We require a crystal, from 11 crystals of the CsCl type, whose maximum zone-centre phonon frequency without LO shift is 107.4 cm⁻¹ (tolerance 20.0 cm⁻¹). Each candidate is calculated in turn with GPAW at the PBEsol level.

The following table gives the known mean atomic mass for every candidate.

| candidate | mean atomic mass (u) |
|---|---|
| GaIn | 92.3 |
| TiBe | 28.4 |
| CoPt | 127.0 |
| LaHg | 169.8 |
| ScCu | 54.3 |
| HfOs | 184.4 |
| BeCo | 34.0 |
| BeNi | 33.9 |
| MgMn | 39.6 |
| YAu | 142.9 |
| ZnRh | 84.1 |

For crystals of the CsCl type, previous results indicate that the maximum zone-centre phonon frequency without LO shift is mostly lower where the mean atomic mass is higher. The choice of the next candidate follows this trend.

The first calculation, for ZnRh, yields 231.7 cm⁻¹. Since the value is too high, the search moves to a higher mean atomic mass and takes CoPt (127.0 u), which yields 208.8 cm⁻¹. The value exceeds the target. We therefore moved to LaHg, whose mean atomic mass is higher at 169.8 u, and obtained 80.6 cm⁻¹. From the last two results, a linear estimate puts the target at a mean atomic mass of roughly 160.9 u. Among those left, YAu is nearest with 142.9 u. It yielded 105.1 cm⁻¹. The result lies within tolerance of the target of 107.4 cm⁻¹, so the search closes with this crystal.